Using LDA in CP2K 2026.2, I calculate the Young's modulus of one candidate at a time, looking among 13 crystals of space group P6_3/mmc for a value of 196.0 GPa within 3.0 GPa.

The table below lists the formation energy of every candidate, taken from earlier calculations.

| candidate | formation energy (eV/atom) |
|---|---|
| GaCuS2 | −0.472 |
| MoTe2 | −0.213 |
| CsHgSb | −0.434 |
| InSe | −0.494 |
| ScN | −2.255 |
| AlInS3 | −0.900 |
| MoSe2 | −0.681 |
| InTlS2 | −0.647 |
| InS | −0.634 |
| TlBiS2 | −0.462 |
| KHgSb | −0.398 |
| MoS2 | −1.108 |
| InTe | −0.316 |

For crystals of space group P6_3/mmc, earlier results show formation energy and Young's modulus mostly moving in opposite directions: a higher formation energy usually means a lower Young's modulus. I pick candidates accordingly.

The first candidate is InTe, and its Young's modulus comes out as 33.9 GPa. Since the value falls short, I move to a lower formation energy and choose ScN (−2.255 eV/atom). The result is 194.3 GPa. That puts it within the tolerance of the target, so this is the crystal sought, found after two runs.